Target density search in crystals of space group P4/mmm

Among 12 crystals of space group P4/mmm, we look for a density of 4.25 g/cm³, to within 0.50 g/cm³, running vdW-DF-cx in SIESTA for one candidate after another.

Listed below: the known mean atomic mass of all candidates.

| candidate | mean atomic mass (u) |
|---|---|
| SrCaSn2O6 | 46 |
| Pt5SnPb | 186 |
| RhIr | 148 |
| YPbPS | 90 |
| Ba2TiTaO6 | 60 |
| ScAlN2 | 25 |
| KLaSn2O6 | 51 |
| SnPbTeSe | 133 |
| Co2AgIr | 104 |
| ZrNbCN | 53 |
| CaMgF4 | 23 |
| ScAlBi2O6 | 59 |

Earlier results for crystals of space group P4/mmm show that those with a higher mean atomic mass mostly have a higher density. This guides the choice.

1. Starting with Co2AgIr gives 13.24 g/cm³.
2. With the value too high, CaMgF4 is tried next for its lower mean atomic mass of 23 u. Result: 3.23 g/cm³.
3. Drawing a straight line through the last two points suggests a mean atomic mass of roughly 31 u, so ScAlN2 (25 u) is next. It gives 4.13 g/cm³.

That matches the target of 4.25 g/cm³, so this is the crystal the search was looking for. Total: three runs.